Finding the biaxial strain in the (100) plane that gives HfTi5C3N3 (Cm) a chosen volume per atom

Calculations with PBEsol in Quantum ESPRESSO 7.5 are used to find the biaxial strain in the (100) plane at which HfTi5C3N3 (Cm) has a volume per atom of 10.585 Å³, to within 0.030 Å³. The choice is limited to 0, +1.2, +2.4 and +3.6 %, because runs were possible only at these settings.

At 0 %, the first calculation gives 10.004 Å³. Up to this point the value was too low. It is known that stretching a crystal usually gives it more volume, so the search moved to +2.4 % and obtained 10.386 Å³.

A straight line through the last two runs reaches the target at about +3.7 %. The nearest available setting is +3.6 %, which gives 10.579 Å³. The difference from the target is within the tolerance, and the search was complete after three runs.